Choosing the pressure at which Si7Ge (Pmm2) attains a required change in volume per atom

At which pressure does the change in volume per atom of Si7Ge (Pmm2) reach -3.83 %, to within 0.10 %? Calculations with LDA in CP2K are used to find out. The choice of settings is limited to 1, 2, 3 and 4 GPa, and no further values can be calculated.

The first run, at 2 GPa, gives -2.01 %. The value is too high. A single run cannot tell us in which direction to move, so we try 4 GPa next, which gives -3.84 %. The result falls within the tolerance, so no further runs are needed. In all, two runs were made. An interpolation between the runs puts the point of exactly -3.83 % at roughly 3.99 GPa.